Adjusting biaxial strain in the (0001) plane to reach a target electronic permittivity in AlAgS2 (P3m1)

For AlAgS2 (P3m1), the biaxial strain in the (0001) plane is varied until the electronic permittivity comes to 8.09 within 0.02, with each run calculated by PBEsol in the unnamed code. At present, the calculations can be carried out at -3, -1.5, 0, +1.5 and +3 % only.

The search begins at +3 %, which gives 7.97. Too low at the extreme setting means the remaining settings are all on one side. The next run uses 0 % and returns 8.08. Here the result falls within the tolerance around the target 8.09, and the search ends.